We want to find, among 16 crystals of four elements, a crystal whose maximum zone-centre phonon frequency without LO shift is 437 cm⁻¹, allowing 20 cm⁻¹. The maximum zone-centre phonon frequency without LO shift is calculated for one candidate after another with PET-OMat-S in UPET 0.3.1. Before choosing, we list the bulk modulus of each candidate, which earlier calculations have already provided.

\begin{tabular}{lrr}
\hline
candidate & structure & bulk modulus (GPa) \\
\hline
In5Sb2As2P & Cm & 44.05 \\
Al3CuAs2Se2 & P-4m2 & 65.27 \\
HfTaNb4N6 & P3m1 & 263.80 \\
Ca2MgHgPd & Imm2 & 42.40 \\
ZnCd7Te4S4 & R3m & 41.57 \\
Ni2Pt2Si3Ge & P4mm & 154.32 \\
CoCu2RhIr2 & Pmm2 & 200.50 \\
AlGaInP3 & Pmm2 & 71.90 \\
Sc2FeNiO6 & R3 & 151.74 \\
In2AgAsSe2 & I-4m2 & 44.86 \\
HfCoNiSi2 & I-4m2 & 178.54 \\
Ti4BS2N & P-3m1 & 162.03 \\
In3AgAs2Te2 & P-4m2 & 41.43 \\
NbAl2Mo3N6 & P3m1 & 292.79 \\
TaNbAlMo3 & Cmm2 & 196.34 \\
BaSrIn4P4 & P-3m1 & 48.44 \\
\hline
\end{tabular}

We are guided by earlier results for crystals of four elements, in which those with a higher bulk modulus mostly show a higher maximum zone-centre phonon frequency without LO shift. First we calculate HfCoNiSi2 and obtain 508 cm⁻¹. That is too high, so we turn to a crystal with a lower bulk modulus: Sc2FeNiO6, whose bulk modulus is 151.74 GPa. It gives 587 cm⁻¹. With Sc2FeNiO6, the value went the wrong way despite the rule of thumb. Evidently the bulk modulus is not the only factor, and the search goes on. Since the value is too high, we pick a candidate with a lower bulk modulus. That is AlGaInP3, at 71.90 GPa, which yields 439 cm⁻¹. With this crystal the target of 437 cm⁻¹ is met, and the search ends after three runs.